The task is to locate the pressure for which the lattice parameter c of La2NiSnO6 (P4/mmm) equals 8.0712 Å, with a tolerance of 0.0050 Å. All runs use r2SCAN in VASP 6.6.1. Because the runs were restricted to 0, 1.5, 3, 4.5 and 6 GPa, intermediate settings are not considered here.

Starting at 1.5 GPa, the calculation returns 8.0491 Å. Given that pressure usually shortens the lattice parameters, and that the present value is too low, the setting 0 GPa follows. Its result is 8.0747 Å.

That value is acceptable, and the search is complete. By interpolation between the runs, the value of exactly 8.0712 Å corresponds to about 0.21 GPa.